Task: tune the pressure until La2AlRuO6 (P4/mmm) has a density of 7.722 g/cm³, within 0.020 g/cm³. All runs are LDA in Quantum ESPRESSO. The available settings are limited to 0, 4, 8, 12 and 16 GPa, and the answer must be sought among these.

The first run, at 0 GPa, gives 7.484 g/cm³. With the value too low and knowing that pressure raises the density, we step over to 4 GPa. That run gives 7.612 g/cm³. The linear estimate says about 7.4 GPa. We ran the nearest available setting, 8 GPa, and got 7.733 g/cm³. That matches 7.722 g/cm³ within the tolerance. Search finished.